### The pressure that gives VMoSn2Se8 (P2/m) a chosen lattice parameter c

This entry records a search for the pressure at which VMoSn2Se8 (P2/m) attains a lattice parameter c of 10.9894 Å to within 0.0200 Å, using LDA in SIESTA. Calculations for this entry are available only at 0, 2, 4 and 6 GPa.

The first run, at 0 GPa, gives 11.2076 Å.

Given that pressure usually shortens the lattice parameters, a result that is too high calls for a move toward 4 GPa. The run there gives 10.8327 Å.

A straight line through the last two runs reaches the target at about 2.3 GPa. The nearest available setting is 2 GPa, which gives 10.9869 Å.

This result lies within the tolerance, and the search ends.

The runs described above are listed in the table below in the order in which they were made.

```
pressure (GPa),c (Å)
0,11.2076
4,10.8327
2,10.9869
```